Let's find which biaxial strain in the (0001) plane brings the maximum atomic spin moment of MnB2 (P6/mmm) to 2.260 μB, within 0.004 μB. The calculations use PBE in FLEUR. One thing to keep in mind: the structures were relaxed beforehand with a different method, PBEsol. Runs exist for -1.6, -0.8, 0, +0.8 and +1.6 %. Those are the only settings we can pick from.

Starting at 0 %, the result is 2.230 μB.

We're below the target, and from one run we can't see which way to go. The next run, at −1.6 %, gives 2.186 μB.

A linear estimate from the last two points puts the target near +1.09 %. So we go to +0.8 %, the closest available setting, and get 2.251 μB.

We moved in the right direction but fell short, so the next run is further on, at +1.6 %, giving 2.272 μB.

The search ends without a match. Settings +0.8 % and +1.6 % are neighbours, and the target of 2.260 μB lies between their results, but neither result is within the tolerance. The closer of the two is +0.8 %, at 2.251 μB. Drawing a straight line between the two results, the target would be reached at about +1.14 %.